Using VASP 6.6.1 with PBE, we search for the thickness of a hydrogen-capped film with (111) faces giving C (diamond) a minimum direct gap of 2.770 eV, within 0.010 eV. Any run has to use one of 6.2, 10.3, 14.4 and 18.6 Å.

A first run at 6.2 Å returns 2.891 eV.

Since the opening run used a limiting setting and its value was too high, only one side is left to try. Running 10.3 Å next gives 2.769 eV. This lies within the tolerance of the target, so the search ends after two runs.